Among 12 films that contain cadmium, one with an ionisation energy of 3.2 eV within 0.1 eV is the goal. We compute the ionisation energy candidate by candidate with PBEsol in VASP 6.6.1.

The table below collects the band gap of every candidate, taken from earlier calculations.

| candidate | crystal structure | film | band gap (eV) |
|---|---|---|---|
| KCdSb(100) | P4/nmm | 9.6 Å | 0.43 |
| CdGeP2(110) | I-42d | 4.0 Å | 1.23 |
| Cd4Te2SeS(010) | Cm | 8.8 Å | 1.38 |
| CsCdBr3(10-10) | P6_3/mmc | 19.8 Å | 2.94 |
| ZnBeCdSe3(11-20) | P3m1 | 7.9 Å | 1.97 |
| Cd2HgTeS2(11-20) | P3m1 | 6.4 Å | 1.26 |
| ZnCdO2(010) | Cm | 6.8 Å | 0.91 |
| MgCd2S3(11-20) | P3m1 | 4.1 Å | 2.53 |
| MgZn3CdS5(11-20) | R3m | 7.8 Å | 2.41 |
| Cd2Ge2As3N(110) | – | 8 Å, N at the surface | 0.52 |
| Zn4CdSeS4(11-20) | R3m | 5.8 Å | 2.13 |
| ZnCd2Te2Se(11-20) | P3m1 | 8.8 Å | 1.40 |

Earlier results indicate that, within films that contain cadmium, the ionisation energy is mostly higher where the band gap is larger. This trend guides the selection.

First in line is Cd2HgTeS2(11-20), with a calculated ionisation energy of 5.5 eV.

Too high, so we pick a crystal with a smaller band gap. The choice is KCdSb(100), at 0.43 eV, which gives 3.2 eV.

With this result, the search has found the crystal it looks for.